**Adjusting biaxial strain in the (0001) plane to reach a target band gap in GaInSe2 (P-3m1)**

The aim is to find the biaxial strain in the (0001) plane at which the band gap of GaInSe2 (P-3m1) reaches 0.92 eV, within 0.04 eV, using PBE+D3(BJ) calculations in VASP 6.6.1. The available settings are -2.4, -1.2, 0, +1.2 and +2.4 %, and runs at settings in between are not possible.

The first run, at 0 %, gives 0.41 eV. As the value is below the target and the direction is not yet known, a run at +2.4 % follows. The result is 0.00 eV. From the last two runs, a straight line puts the target at about -3.0 %. Closest to that is -2.4 %, with a result of 0.89 eV. The search is complete after three runs, since the value meets the tolerance.